Target: a density of 6.048 g/cm³ for LaScO3 (R-3c), with a tolerance of 0.010 g/cm³. We vary the pressure and calculate each case with PET-MAD-S 1.6 in UPET 0.3.1. Only 0, 2, 4 and 6 GPa are possible settings for a run here.

Run one, at 0 GPa: 5.821 g/cm³. The value so far is too low. Since pressure raises the density, the next setting to try is 4 GPa, and it gives 5.971 g/cm³.

A linear estimate through the last two runs points to about 6.1 GPa. We run the nearest setting, 6 GPa, and obtain 6.041 g/cm³. The result matches 6.048 g/cm³ within the tolerance, which ends the search after three runs.